**Selection of a crystal with a target surface energy from films that contain gallium**

Which of 9 films that contain gallium has a surface energy of 1.33 J/m², within 0.04 J/m²? The candidates are calculated one by one with r2SCAN+rVV10 in the unnamed code.

For each candidate, the mean nearest-neighbour distance has been obtained in earlier calculations. These values are as follows.

| candidate | crystal structure | film | mean nearest-neighbour distance (Å) |
|---|---|---|---|
| SrAlGaSe4(101) | P4/nbm | 9.6 Å | 2.448 |
| Al4GaP5(100) | Imm2 | 7.8 Å | 2.328 |
| MgGa3Ni4(10-10) | R-3m | 3.6 Å | 2.362 |
| AlGa3PN3(010) | Cm | 5.0 Å | 1.924 |
| Ga3As2P(100) | I-4m2 | 8.0 Å | 2.381 |
| GaP(110) | zinc blende | 15.6 Å | 2.338 |
| TaGaO4(010) | P2/c | 11.2 Å | 1.893 |
| Ga4Ni3(001) | C2/m | 9.1 Å | 2.368 |
| LiGaCo2O4(010) | C2/m | 4.2 Å | 1.833 |

In earlier results for films that contain gallium, the mean nearest-neighbour distance and the surface energy mostly move in opposite directions: a larger mean nearest-neighbour distance goes with a lower surface energy. This is used to select candidates.

The first candidate is LiGaCo2O4(010), whose surface energy comes out as 1.94 J/m². The result lies above the target. Moving to a larger mean nearest-neighbour distance, the next candidate is Al4GaP5(100), at 2.328 Å, and it gives 1.13 J/m². This is too low, so a crystal with a smaller mean nearest-neighbour distance is taken next: AlGa3PN3(010), whose mean nearest-neighbour distance is 1.924 Å. It gives 1.35 J/m². This crystal is the one looked for, and no further candidates need to be examined.